## Adjusting the share of Zr replaced by Ti to reach a set density in LiZr (P4/nmm)

To establish the share of Zr replaced by Ti that gives LiZr (P4/nmm) a density of 3.6 g/cm³ (tolerance 0.1 g/cm³), a series of PBEsol calculations was performed with VASP. Runs are available at 0, 25, 50, 75 and 100 % and at no other settings.

The first run was performed at 50 % and gave 3.2 g/cm³.

With the value too low and only one run available, the direction was uncertain, so a second calculation was carried out at 25 %. It gave 3.6 g/cm³. The result is within the tolerance, and no further runs were needed. In total the search took two runs.